The question here is which pressure gives LuNbO4 (P-4m2) a volume per atom of 10.63 Å³, within 0.04 Å³, and we settled it with r2SCAN calculations in VASP. The available runs are restricted to 0, 4, 8, 12 and 16 GPa, and intermediate settings were not computed.

A first calculation at 0 GPa yields 11.22 Å³. It is known that pressure lowers the volume per atom. As the value so far is too high, the search turned to 4 GPa, where the result was 10.99 Å³. From a straight line through the two latest points, the target should lie at about 10.3 GPa. The closest setting, 12 GPa, gives 10.61 Å³. The target, 10.63 Å³, is thus reached within the tolerance after three runs, and the search ends.